The question for Si2GeO6 (C222) is at which biaxial strain in the (100) plane its volume per atom reaches 15.08 Å³, within 0.03 Å³. We answer it with rigid-ion Morse calculations in LAMMPS. Runs exist for -1.2, 0, +1.2 and +2.4 % and for no other settings, so the question has to be answered on this grid.

The first run, at 0 %, gives 14.89 Å³. Our current result is too low. We know from physics that stretching a crystal usually gives it more volume. This points to +2.4 % as the next setting, and the calculation gives 15.24 Å³.

A linear estimate based on the last two runs places the target at roughly +1.3 %. At +1.2 %, the closest setting we can use, the result is 15.06 Å³. This meets the target. The setting sought is +1.2 %, with 15.06 Å³, found after three runs.